Target: effective hole mass of W2Mo2Se7S (Pm) equal to 0.792 mₑ (tolerance 0.008 mₑ). Varied: biaxial strain in the (001) plane. Method: LDA, PySCF. Input structures: relaxed with r2SCAN+D3(BJ). Calculations are available only at 0, +1.5, +3 and +4.5 %.

The search starts at +4.5 %, which gives 0.694 mₑ.

Result of the first run, at an extreme setting: too low. Settings on one side are therefore excluded, and +3 % is run next. It gives 0.732 mₑ.

From the last two points, a straight line predicts the target at about +0.6 %. Running at 0 %, the nearest available value, gives 0.859 mₑ.

Fitting a straight line to the last two results puts the target near +1.6 %. The run at +1.5 %, the closest available setting, gives 0.786 mₑ.

That lies within the tolerance, so no further runs are made.